Using CP2K and PBE, a series of runs was performed on Zr3HfO8 (C222) to locate the biaxial strain in the (100) plane at which its mean nearest-neighbour distance equals 2.078 Å within 0.001 Å. Calculations are available only at -1.5, 0, +1.5 and +3 %.

Starting at +3 %, the calculation returns 2.082 Å. The result up to this point is too high. Given that stretching a crystal usually moves its atoms apart, the setting 0 % is taken next, and it gives 2.075 Å. According to a straight line through the last two values, the target should be met at roughly +1.3 %. The run at +1.5 %, the nearest setting available, gives 2.078 Å. The result is within the tolerance, so no further runs are needed. The search required three runs in total.